We search 10 crystals of three elements for a shear modulus of 16.1 GPa within 3.0 GPa, running MACE-MPA-0 in MACE 0.3.16 on one candidate after another. For each candidate, the volume per atom is known from earlier calculations and appears in the following table.

| candidate | volume per atom (Å³) |
|---|---|
| ZnCdO2 (P-4m2) | 14.520 |
| Zn4Ni3Ag (Cmmm) | 13.092 |
| MnCo5Ni2 (I4/mmm) | 11.138 |
| ZrZn2In (P4/mmm) | 18.446 |
| HfTaSi4 (P2/c) | 15.251 |
| Cr3MoN2 (Imm2) | 10.291 |
| Mg2TeSe (R3m) | 30.603 |
| AlIn2Sb3 (P3m1) | 33.939 |
| Pb3Te2S (I4/mmm) | 32.794 |
| TiNiSi (P4/nmm) | 13.426 |

Earlier results for crystals of three elements show that a larger volume per atom mostly goes with a lower shear modulus. This guides the choice of the next candidate.

Starting with Zn4Ni3Ag, we obtain 37.1 GPa.

The result exceeds the target. We move to a larger volume per atom and take ZrZn2In (18.446 Å³), which yields 60.5 GPa.

ZrZn2In breaks the rule of thumb and moves the value away from the target. Other factors besides volume per atom clearly matter, so the search proceeds. To bring the value down, we pick a crystal with a larger volume per atom, Mg2TeSe at 30.603 Å³. It gives 14.6 GPa.

This crystal meets the target of 16.1 GPa, so the search ends after three runs.